Problem: find the thickness of a film with (110) faces for which the minimum direct gap of CdO (zinc blende) is 0.846 eV, within 0.020 eV. Method: calculations with PBE, carried out in VASP. Runs are possible at 5.5, 7.3, 9.1 and 10.9 Å and at no other setting.

Starting at 10.9 Å, we obtain 0.484 eV. Next comes 9.1 Å, which gives 0.560 eV. It is chosen because the first run, made at the extreme setting, gave a value that was too low, so only settings on the opposite side are left to try. Since the last step helped but fell short, the next run goes further, to 7.3 Å, and gives 0.673 eV. The last step went the right way but not far enough, so the next run is at 5.5 Å, further on. It gives 0.835 eV. This is within the tolerance of the target, so the search ends here.